This search looked for a band gap of 4.19 eV, within 0.10 eV, among 10 crystals of space group Fd-3m that contain oxygen. The band gap was computed candidate by candidate with PBE in SIESTA.

The table below records the volume per atom of each candidate, taken from earlier calculations.

| candidate | volume per atom (Å³) |
|---|---|
| In2Ge2O7 | 11.21 |
| La2Sn2O7 | 14.65 |
| La2Hf2O7 | 14.46 |
| CsAlO2 | 17.40 |
| TiO2 | 24.52 |
| Lu2Ti2O7 | 11.69 |
| La2Pt2O7 | 13.62 |
| Ga2Ge2O7 | 10.19 |
| Ni3O4 | 9.66 |
| Y2Ge2O7 | 11.64 |

The search drew on earlier results for crystals of space group Fd-3m that contain oxygen, in which a larger volume per atom mostly coincided with a larger band gap.

1. Candidate 1, La2Pt2O7, gave a band gap of 0.80 eV.
2. Below target, so the search moved to a larger volume per atom: CsAlO2 (17.40 Å³) gave 4.23 eV.

This crystal met the target, so the search stopped here.